This memo reports a search for the biaxial strain in its plane at which GeS (single layer) has an effective hole mass of 0.274 mₑ, to within 0.006 mₑ. All runs use PBEsol in Quantum ESPRESSO 7.5. Only the following settings can be checked: -1.2, 0, +1.2 and +2.4 %.

Starting at 0 % yields 0.189 mₑ. Since the value is too low and the direction is not yet known, a second run was made at +1.2 %. It gives 0.228 mₑ. The next setting comes from a straight line through the last two runs, which hits the target at roughly +2.6 %. Nearest available is +2.4 %, with 0.275 mₑ. This lies within tolerance of the target of 0.274 mₑ, and the search ends after three runs.